# Which biaxial strain in the (001) plane gives Al3CoCu (I4mm) the wanted density

This entry searches for the biaxial strain in the (001) plane at which Al3CoCu (I4mm) has a density of 5.198 g/cm³, within 0.004 g/cm³. All runs use PBEsol in VASP. Runs are available only at -2, -1, 0, +1 and +2 %.

The first run is at 0 %. It gives 5.231 g/cm³.

The value is too high, and stretching a crystal usually lowers its density. So +1 % comes next. It gives 5.199 g/cm³.

This is within the tolerance. The search ends.